Using PET-MAD-S 1.6 in UPET 0.3.1, we search for the biaxial strain in the (110) plane that brings the mean nearest-neighbour distance of SrAl4 (I4/mmm) to 2.8071 Å, accepting any result within 0.0030 Å. Only the settings -1.5, 0, +1.5 and +3 % are available for runs.

The first run, at 0 %, gives 2.7977 Å.

Our current value was too low. Physics helps here: stretching a crystal usually moves its atoms apart. That fixes the side of the next setting, +1.5 %, and the run there gave 2.8144 Å.

We stopped here with no setting inside the tolerance. The results for 0 % and +1.5 %, two neighbouring settings, lie on either side of 2.8071 Å. The closest is +1.5 % with 2.8144 Å, and a straight line between the two points reaches the target near +0.8 %.